The question addressed is which of 15 crystals that contain sodium has a band gap of 4.295 eV, within 0.200 eV. The band gap is calculated one candidate at a time with HSEsol in VASP. Relaxation of the crystal structures was carried out earlier with PBEsol.

Each candidate is listed below with its mean atomic mass, which was known beforehand.

```
candidate	mean atomic mass (u)
NaLiH2 (P4/mmm)	8.0
Na6BiSb (P-6m2)	58.6
Na3P (P6_3/mmc)	25.0
Na2SO4 (Cmcm)	20.3
NaLaTa2O6 (Fm-3m)	62.0
NaZnP (P4/nmm)	39.8
NaNbO3 (R3c)	32.8
NaTa2BiO6 (Fm-3m)	69.0
Na2Mn2SbAs (P4mm)	58.8
CsNa2CuSe2 (P4mm)	66.7
NaBr (rock salt)	51.4
NaYSO (Pmm2)	40.0
Na6BiAs (P-6m2)	52.7
NaInSi2O6 (C2/c)	29.0
Na3Cu5O4 (Cm)	37.6
```

The selection is guided by a trend seen in earlier results for crystals that contain sodium: where the mean atomic mass is higher, the band gap is mostly smaller. A first calculation was made for NaYSO, giving 2.907 eV. Since the result was too low, NaInSi2O6 was chosen next for its lower mean atomic mass of 29.0 u. A value of 5.419 eV was obtained. A straight line through the last two results puts the target at a mean atomic mass of about 33.9 u. Of the remaining candidates, NaNbO3 comes nearest (32.8 u), and it gave 4.079 eV. The search has been concluded without a match. On the basis of the results obtained so far and the rule used to guide the search, the wanted crystal is expected to have a mean atomic mass between 29.0 u and 32.8 u, but none of the untried candidates falls in that range. The closest result, 4.079 eV, was obtained for NaNbO3.